Our question is simple to state: what strain along [100] under uniaxial stress brings the uniaxial stress of SiGeO4 (Cmmm) to −5.92 GPa, to within 1.00 GPa? Calculations with PBE in the unnamed code will tell us. Runs are available at -2.4, -1.2, +1.2 and +2.4 % and at no other settings.

Starting at +2.4 %, the calculation returns 9.34 GPa. Our current value is too high. Because more stretching needs more tensile stress, the next run uses −1.2 %, and the result is −5.52 GPa. This is within the tolerance of the target, so the search ends here after two runs.